# Searching crystals of 5 elements for a given formation energy

Among 13 crystals of 5 elements, the goal is a formation energy of -2.672 eV/atom, within 0.100 eV/atom. Candidates are calculated individually with vdW-DF-C09 using SIESTA 5.4.2.

Earlier calculations give the volume per atom for every candidate, listed below.

```
candidate,volume per atom (Å³)
BaZrAl4Si2Ge2 (P2/m),21.23
VWTe2SeS (P3m1),21.53
Sr3CaZn2W2O12 (P1),12.25
LaYScAlO6 (R3),11.67
CaTiSnPbO6 (F-43m),12.71
GaSb3Te2Se3S (Cm),26.82
Al8CoCuRh2Ru4 (Cmmm),13.16
SrTiSnPbO6 (P4/mmm),12.92
SrHfSnPbO6 (P4/mmm),13.87
SrZrSnPbO6 (P4/mmm),14.03
Li2ZnGeTe2Se2 (P1),26.65
Ba3LaTaAl3O12 (Amm2),12.13
BaZrAl4SiGe3 (Pm),21.44
```

In crystals of 5 elements, the volume per atom and formation energy have tended to move together in earlier results: a larger volume per atom mostly means a higher formation energy. That guides the search.

First up is LaYScAlO6, and its formation energy is -3.736 eV/atom.

That falls short, so the next candidate is SrZrSnPbO6, with a larger volume per atom of 14.03 Å³. Its result is -2.581 eV/atom.

With this result the crystal counts as a match for -2.672 eV/atom, and no further candidates need to be checked.